The density of Al2Cu (antifluorite) is to be brought to 4.235 g/cm³, within 0.007 g/cm³, by choosing the biaxial strain in the (001) plane. Each run is an r2SCAN+D4 calculation in VASP. We may carry out runs at -3, -2, -1 and 0 % and at no intermediate or additional settings.

The first run, at 0 %, gives 4.189 g/cm³. The value so far is too low. Since stretching a crystal usually lowers its density, the next setting to try is −1 %, which gives 4.237 g/cm³. That is close enough to the target, so we stop here.